### Finding the biaxial strain in the (001) plane at which HfSnO4 (Cmmm) reaches a target volume per atom

We sought the biaxial strain in the (001) plane at which the volume per atom of HfSnO4 (Cmmm) reaches 12.800 Å³, within 0.020 Å³, using PBE calculations in CP2K. Only the settings -1, -0.5, 0, +0.5 and +1 % are accessible in the present set of runs.

At 0 %, the initial calculation yields 12.714 Å³.

At this stage the result was too low. It is known that stretching a crystal usually gives it more volume, so +1 % was chosen next, giving 12.896 Å³.

At +0.5 %, the setting closest to the linear estimate of +0.47 %, the result is 12.805 Å³.

No further settings were tried, as this value falls within the tolerance. The search thus required three runs.